Calculations with PBEsol in the unnamed code are used to find the biaxial strain in the (11-20) plane at which Al2O3 (R-3c) has a minimum direct gap of 6.112 eV. A deviation of up to 0.020 eV is accepted. A run can be set up at -0.75, 0, +0.75 and +1.5 %, but not at any other setting.

At 0 %, the first value is 6.030 eV.

Too low so far. To learn the direction, a second run is made at −0.75 %, giving 6.107 eV. This is within the tolerance, and the search ends after two runs.